Target: lattice parameter a of 3.496 Å for In4GeC2 (R3m), within 0.007 Å. Setting to vary: pressure. Calculations with r2SCAN+rVV10 in VASP. We can compute at 0, 2, 4 and 8 GPa and at no other settings.

Run 1, at 0 GPa, gives 3.572 Å. Value too high at this point. Pressure usually shortens the lattice parameters, so we try 4 GPa next. The run gives 3.496 Å. This is within the tolerance of the target. The search ends.